### Finding the pressure that gives CdTe (zinc blende) a chosen mean nearest-neighbour distance

This search looks for the pressure that gives CdTe (zinc blende) a mean nearest-neighbour distance of 2.74 Å. The tolerance is 0.01 Å. Each run uses r2SCAN in GPAW. Settings are fixed in advance. They are 0, 1.5, 3 and 4.5 GPa, and runs are possible at these only.

A first calculation at 0 GPa gives 2.83 Å. So far the result is too high. Since pressure usually brings the atoms closer together, the search moves to 3 GPa. That run gives 2.77 Å. The last two runs suggest, on a straight line, a setting of about 4.5 GPa. The nearest available one is 4.5 GPa. At 4.5 GPa, the value is 2.75 Å. The result meets the target of 2.74 Å within the tolerance. The search stops after three runs.